This search asks which biaxial strain in the (100) plane gives InCuW2O8 (C2/c) a volume per atom of 11.394 Å³, with a tolerance of 0.030 Å³. The answer comes from a series of calculations with PET-OMAD-S in UPET. Only -2.4, -1.2, 0, +1.2 and +2.4 % are available as settings for the runs, and any answer must be chosen from among them.

A first run at 0 % gives us 11.529 Å³. Since the result so far is too high and since stretching a crystal usually gives it more volume, the sensible next step is -2.4 %. Running it gives 11.270 Å³.

From a linear estimate based on the latest two runs, the target should be reached at about -1.3 %. We choose -1.2 % as the nearest setting and obtain 11.400 Å³. This is close enough to 11.394 Å³ to count as a match, so no further runs are needed. In total we made three runs.